For Ru2B3 (P6_3/mmc), we look for the biaxial strain in the (0001) plane at which the in-plane stress comes to -5.7 GPa, allowing a deviation of 0.6 GPa. Each run uses PET-MAD-S 1.6 in UPET. Calculations are available only at the following settings: -1, -0.5, +0.5 and +1 %.

The first run, at +1 %, gives 6.1 GPa. The value so far is too high. Because more stretching needs more tensile stress, the next setting should lie on the side this indicates, so we try -0.5 %. It gives -3.0 GPa. A straight line through the last two runs reaches the target at about -0.95 %. The nearest available setting is -1 %, which gives -6.0 GPa. This is within the tolerance, so the search ends.